## Share of Cd replaced by Zn as a means of setting the band gap of Cd3Se2S (R3)

The aim here is to find the share of Cd replaced by Zn for which Cd3Se2S (R3) has a band gap of 1.10 eV, within 0.02 eV, using PBEsol calculations in VASP. Runs are limited to 0, 16.7, 66.7, 83.3 and 100 %, and no intermediate settings are available.

At 100 %, the starting point, the result is 1.44 eV. A value that is too high at the outermost setting leaves only one direction for the search. The next run therefore used 83.3 %, and the value obtained was 1.16 eV. The last step went the right way but not far enough, so the next run is at 66.7 %, further on. It gives 1.10 eV. This agrees with the target of 1.10 eV within the tolerance, and the search ends after three runs.